# Finding the strain along [010] under uniaxial stress that gives TiPtSi2 (Pmmm) a chosen mean nearest-neighbour distance

At which strain along [010] under uniaxial stress does the mean nearest-neighbour distance of TiPtSi2 (Pmmm) equal 2.5837 Å, within 0.0020 Å? Calculations with r2SCAN in GPAW 26.7.0 settle it. The search is limited to -3, -2, -1 and 0 %. Runs cannot be made at any other setting.

At −3 %, the first calculation gives 2.5646 Å. So far the result is too low. Since stretching a crystal usually moves its atoms apart, the search moves to −2 %. That run gives 2.5743 Å. The last two runs suggest, on a straight line, a setting of about −1.0 %. The nearest available one is −1 %. At −1 %, the value is 2.5849 Å. The result meets the target of 2.5837 Å within the tolerance. The search stops after three runs.